The goal here is to find, among 11 films that contain selenium, a crystal with an electron affinity of 2.564 eV, within 0.040 eV. Each candidate is calculated separately with RPBE in GPAW 26.7.0. Note the two steps: the structures were relaxed with PBEsol, and the properties were calculated afterwards with a different method.

The band gap of each candidate is known from earlier calculations and is listed below.

```json
[
  {"candidate": "MgCdSe2(110)", "crystal structure": "I-42d", "film": "10.6 Å", "band gap (eV)": 2.120},
  {"candidate": "MgZnSe2(11-20)", "crystal structure": "R3m", "film": "8.2 Å", "band gap (eV)": 2.440},
  {"candidate": "Sn2SeS(100)", "crystal structure": "Pmn2_1", "film": "8.2 Å", "band gap (eV)": 1.031},
  {"candidate": "Zn3Te2Se(11-20)", "crystal structure": "P3m1", "film": "4.2 Å", "band gap (eV)": 2.784},
  {"candidate": "Zn4CdSe4S(100)", "crystal structure": "Imm2", "film": "6.0 Å", "band gap (eV)": 2.083},
  {"candidate": "In2SeS(100)", "crystal structure": "Pmn2_1", "film": "4.0 Å", "band gap (eV)": 1.344},
  {"candidate": "Zr3Se2O4(100)", "crystal structure": "–", "film": "8 Å, Se at the surface", "band gap (eV)": 1.945},
  {"candidate": "Zn6TeSe3S2(100)", "crystal structure": "C2", "film": "17.9 Å", "band gap (eV)": 1.764},
  {"candidate": "Sn2PbTe2Se(11-20)", "crystal structure": "P3m1", "film": "4.4 Å", "band gap (eV)": 1.046},
  {"candidate": "CdSe(11-20)", "crystal structure": "wurtzite", "film": "10.8 Å", "band gap (eV)": 1.559},
  {"candidate": "Hg2SeS(11-20)", "crystal structure": "P3m1", "film": "8.5 Å", "band gap (eV)": 0.987}
]
```

The choice of candidate is guided by earlier results for films that contain selenium, in which a larger band gap mostly came with a smaller electron affinity.

The first candidate is Zn6TeSe3S2(100), with an electron affinity of 3.635 eV.

The value lies above the target. We therefore choose a crystal with a larger band gap, namely Zn3Te2Se(11-20) (2.784 eV), which gives 2.543 eV.

The search ends here, as this crystal matches what we were looking for.